To find which of 10 films with (10-10) faces came to a surface energy of 2.4 J/m², within 0.1 J/m², candidates were calculated singly in UPET with PET-MAD-S 1.6.

Earlier calculations had given the mean nearest-neighbour distance for each candidate, listed in the table below.

```
candidate	crystal structure	film	mean nearest-neighbour distance (Å)
MgTe(10-10)	wurtzite	8.0 Å	2.72
KSnAs(10-10)	P6_3mc	3.6 Å	2.80
Ti2CN(10-10)	R-3m	3.5 Å	1.99
Ti2NbCN2(10-10)	P-3m1	10.6 Å	2.05
HgTe(10-10)	wurtzite	4.0 Å	2.76
Ga6SbAs5(10-10)	P31m	6.1 Å	2.44
TiNbC2(10-10)	R-3m	4.5 Å	2.02
ZnTe(10-10)	wurtzite	15.1 Å	2.60
RbZnBr3(10-10)	P6_3/mmc	6.4 Å	2.77
CdTe(10-10)	wurtzite	15.9 Å	2.80
```

In earlier results for films with (10-10) faces, those with a larger mean nearest-neighbour distance tended to have a lower surface energy. Candidates were chosen with this in mind.

The search began with Ti2CN(10-10), which gave 3.1 J/m².

To bring the value down, Ti2NbCN2(10-10) was calculated next, its mean nearest-neighbour distance being 2.05 Å and thus larger. The result was 2.9 J/m².

A candidate with a larger mean nearest-neighbour distance was needed because the result was too high. Ga6SbAs5(10-10), with 2.44 Å, gave 0.6 J/m².

The search stopped at this point. Its guiding rule, applied to the results obtained so far, pointed to a mean nearest-neighbour distance between 2.05 Å and 2.44 Å. No untried candidate had a mean nearest-neighbour distance in that interval. The nearest value found was 2.9 J/m², for Ti2NbCN2(10-10).